Locating the share of Co replaced by Ni at which GdCo5 (P6/mmm) reaches a set net spin moment per atom

The aim is to find the share of Co replaced by Ni at which GdCo5 (P6/mmm) has a net spin moment per atom of 1.96 μB, to within 0.05 μB. Calculations use PBEsol in VASP. Runs are possible only at 0, 40, 60, 80 and 100 %, so the answer is limited to these settings.

The search begins at 80 %, which gives 1.60 μB. Too low, but a single run does not tell us the direction. At 100 % the result is 1.38 μB.

A straight line through the last two runs reaches the target at about 47 %. The nearest available setting is 40 %, which gives 1.94 μB. With 1.94 μB at 40 %, the target of 1.96 μB is met after three runs.